## Pressure as a means of setting the change in volume per atom of Ti2AlCu (Pmmm)

At which pressure does the change in volume per atom of Ti2AlCu (Pmmm) attain -6.57 %, within a tolerance of 0.40 %? This question is addressed by r2SCAN calculations in VASP. Calculations could be carried out only at 4, 8, 12 and 16 GPa.

A first calculation is made at 8 GPa, giving -5.45 %. This value is too high, and since a single run does not indicate the direction of change, a second run is made at 16 GPa. It gives -9.71 %. The target lies between the results at 8 GPa and 16 GPa, so the next run is made at 12 GPa, between them. It gives -7.68 %. With the target of -6.57 % falling between the results for 8 GPa and 12 GPa, and no further setting available between them, the search ends without a result inside the tolerance. The nearest value, -7.68 %, is obtained for 12 GPa. By linear interpolation, the target would correspond to approximately 10.0 GPa.